## Selection of a crystal with a prescribed density of states near the Fermi level from crystals of space group P3m1 that contain iridium

This entry documents a search among 10 crystals of space group P3m1 that contain iridium for a density of states near the Fermi level of 0.784 states/eV per atom (tolerance 0.030 states/eV per atom), evaluating candidates individually with r2SCAN in VASP 6.6.1. All calculations start from structures previously relaxed with PBEsol. Listed below is the mean atomic mass of each candidate, which is known beforehand.

| candidate | mean atomic mass (u) |
|---|---|
| NiCuIr | 104.82 |
| CuIr | 127.88 |
| Co2NiIr | 92.19 |
| NiIr | 125.46 |
| CuPtIr | 150.28 |
| Al3NiRhIr | 72.46 |
| Al6Pt3Ir | 93.94 |
| CuIrSbAs | 113.11 |
| Al3CoIr4 | 113.59 |
| NiIr2SiGe2 | 102.75 |

In earlier results for crystals of space group P3m1 that contain iridium, the density of states near the Fermi level was mostly higher when the mean atomic mass was higher. This tendency is used to select among the candidates. Calculated first, Al6Pt3Ir has a density of states near the Fermi level of 0.242 states/eV per atom. Since the result is below target, CuIr is chosen for its higher mean atomic mass of 127.88 u. It gives 0.789 states/eV per atom. This crystal is the one that was sought, and the search ends here.